Target: a band gap of 1.45 eV for Sb2O5 (P2_1/c), within 0.02 eV. I vary the pressure and calculate with r2SCAN+rVV10, using the unnamed code. Only 0, 2.5, 5 and 10 GPa can be computed, so I stay with those.

At 2.5 GPa the result is 1.18 eV. That is below the target. I cannot yet tell the direction, so I run 0 GPa as well. Result: 1.09 eV.

A straight line through the last two runs reaches the target at about 10.0 GPa. The nearest setting available is 10 GPa, which gives 1.44 eV. This is close enough to 1.45 eV. The search ends after three runs.

The table lists every run so far, in the order of execution.

```
pressure (GPa)	band gap (eV)
2.5	1.18
0	1.09
10	1.44
```